The pressure at which CuInS2 (I-42d) has a volume per atom of 20.657 Å³ (tolerance 0.080 Å³) is determined from a series of r2SCAN calculations with VASP. Calculations are available only at 0, 1.5, 3, 4.5 and 6 GPa.

The search begins at 0 GPa with a result of 21.246 Å³. It is known that pressure lowers the volume per atom. As the value so far is too high, the search continued with 1.5 GPa. The result was 20.822 Å³.

The last step went in the right direction but not far enough. The next run, at 3 GPa, gives 20.427 Å³. No setting meets the tolerance. The neighbouring settings 1.5 GPa and 3 GPa bracket the target 20.657 Å³, but neither result is close enough. The closest is 1.5 GPa, with 20.822 Å³. Linear interpolation between the two results reaches the target at about 2.1 GPa.